The aim was to find, among 8 crystals that contain molybdenum, a crystal whose band gap equals 1.34 eV to within 0.02 eV. Each candidate was calculated in turn using HSE06 in PySCF. All calculations were carried out on structures relaxed beforehand with rVV10. The mean atomic mass, which is already known for every candidate, is listed below.

```
candidate        mean atomic mass (u)
MoSe2 (R3m)                        85
WMoTeS3 (P3m1)                     84
WMoTe4 (P-6m2)                    132
WMoS4 (P-6m2)                      68
WMoTe2S2 (P3m1)                   100
MoTe2 (R3m)                       117
MoS2 (R3m)                         53
WMoTe3S (P3m1)                    116
```

For crystals that contain molybdenum, previous calculations indicate that those with a higher mean atomic mass mostly have a smaller band gap, and the next candidate was chosen on this basis. For the first candidate, WMoTe2S2, the calculation gave 0.87 eV. With the result below the target, the search moved to MoS2, whose mean atomic mass is lower at 53 u, and obtained 1.40 eV. The result lies above the target. The next candidate, WMoTeS3, has a higher mean atomic mass (84 u) and gave 0.89 eV. To raise the value, a candidate with a lower mean atomic mass was selected. WMoS4, with 68 u, gave 1.35 eV. As the value lies within the tolerance, this is the crystal sought, found after four runs.